## Searching among crystals that contain molybdenum for a set value of volume per atom

We look for a crystal among 9 crystals that contain molybdenum whose volume per atom is 20.71 Å³, to within 0.40 Å³. Each candidate is calculated in turn, using r2SCAN+rVV10 in VASP.

Each candidate's mean atomic mass is already known. The table below shows these values.

```
candidate,structure,mean atomic mass (u)
VWMo2S8,Pmm2,56.93
Mo3SnSe8,P-6m2,86.53
WMo6,Fmmm,108.51
VWMo2Te8,Pm,120.62
ReW2MoSe8,Pmm2,106.80
TaMoTeS3,P3m1,83.45
Mo2Te3Se,P3m1,108.95
Nb2V2MoC5,R-3m,44.37
Mo3Sn,Pm-3n,101.64
```

Among crystals that contain molybdenum, a higher mean atomic mass mostly goes with a larger volume per atom. The search uses this rule to choose the next candidate.

1. The calculation for VWMo2Te8 comes first. It yields 25.32 Å³.
2. This is too high. A crystal with a lower mean atomic mass is next: Mo3Sn, with 101.64 u. It gives 16.47 Å³.
3. The target is estimated at a mean atomic mass of about 110.73 u by a straight line through the last two points, and Mo2Te3Se, with 108.95 u, is the closest remaining choice. It gives 24.42 Å³.
4. From a linear estimate through the last two points, the target lies at a mean atomic mass of about 105.54 u. ReW2MoSe8, at 106.80 u, comes closest and returns 20.69 Å³.

This matches the target of 20.71 Å³ within the tolerance. It is the crystal that was sought.